This search asks which pressure gives Nb2SiC (Pmmn) a mean nearest-neighbour distance of 2.238 Å, to within 0.002 Å. Each step is a PET-MAD-S 1.6 calculation in UPET. Only the settings 0, 3, 6 and 12 GPa are available for calculation.

At 0 GPa, the calculation returns 2.245 Å. The value so far is too high. Since pressure usually brings the atoms closer together, the next run moves to 6 GPa, which gives 2.229 Å. A linear estimate places the target around 2.6 GPa. We take the nearest setting, 3 GPa, and obtain 2.237 Å. This result lies close enough to the target of 2.238 Å, and the search ends after three runs.

Here are all the runs, in the order they were made.

| pressure (GPa) | mean nearest-neighbour distance (Å) |
|---|---|
| 0 | 2.245 |
| 6 | 2.229 |
| 3 | 2.237 |